The aim here is to find the biaxial strain in the (0001) plane for which GaSe (P6_3mc) has a density of 4.79 g/cm³, within 0.02 g/cm³, using MACE-MPA-0+D3(BJ) calculations in MACE. Runs are limited to 0, +1.5, +3 and +4.5 %, and no intermediate settings are available.

The first run, at +1.5 %, gives 4.89 g/cm³.

Physically, stretching a crystal usually lowers its density. As the value so far is too high, the next run was made with +4.5 %, which yields 4.69 g/cm³.

A straight line through the last two runs reaches the target at about +3.0 %. The nearest available setting is +3 %, which gives 4.79 g/cm³.

The result is within the tolerance of the target value, so no further runs are needed.